A screen of crystals of space group P4/mmm for a chosen elastic constant C12

The task was to find a crystal with an elastic constant C12 of 37.48 GPa, within 4.00 GPa, among 12 crystals of space group P4/mmm. Calculations used PET-MAD-S 1.6 in UPET, one crystal after another.

We started from earlier results. The table gives the volume per atom for each candidate.

| candidate | volume per atom (Å³) |
|---|---|
| CsAgF2 | 21.224 |
| MgAl | 18.765 |
| Al2SbAs | 21.024 |
| Al4Cu3Pt | 13.415 |
| Ti2RuMo | 15.210 |
| BaYSe2F | 27.360 |
| ZrNbN2 | 11.494 |
| K2CuBiF6 | 17.865 |
| LaCd2Ru2B | 18.186 |
| SrAlS2F | 17.673 |
| Al2PN | 12.346 |
| Cs2AuSbCl6 | 31.957 |

For crystals of space group P4/mmm, earlier data linked volume per atom and elastic constant C12. A larger volume per atom mostly came with a lower elastic constant C12. That guided which candidate we tried. First came LaCd2Ru2B. Its elastic constant C12 was 71.46 GPa. The result was above the target. We chose CsAgF2, whose volume per atom was larger at 21.224 Å³. It gave 45.21 GPa. This was too high. We picked BaYSe2F, with a larger volume per atom of 27.360 Å³. The result was 30.96 GPa. The target window for volume per atom was set at 21.224 Å³ to 27.360 Å³. It followed from the earlier results and the rule that guided the search. No candidate left untried had a volume per atom inside it. The nearest value was BaYSe2F's, 30.96 GPa. The search ended there.